Search over strain along [1-100] under uniaxial stress for Sn3N4 (P31c), target minimum direct gap 0.26 eV within 0.01 eV, using PBEsol in VASP. Settings other than -2.4, -1.2, 0, +1.2 and +2.4 % cannot be run.

Beginning at 0 %: 0.31 eV. Above target, direction unknown. Second run at +2.4 %: 0.20 eV. A straight line through the last two results points to about +1.1 %. +1.2 % is the nearest setting and gives 0.26 eV. This lies within tolerance. No further runs are needed.